At which biaxial strain in the (001) plane does Ni2Pt4SiGe2 (Amm2) reach a volume per atom of 14.13 Å³, within 0.02 Å³? This is determined by calculations with PET-OMat-S in UPET. The data set contains runs at -3, -2, -1 and 0 % and at no other settings.

Starting value: 14.51 Å³ at 0 %. Value so far: too high. Physically, stretching a crystal usually gives it more volume. The search therefore moves to -2 %, with the result 14.23 Å³. A straight line through the last two runs reaches the target at about -2.7 %. The nearest available setting is -3 %, which gives 14.12 Å³. This is within the tolerance, and the search ends.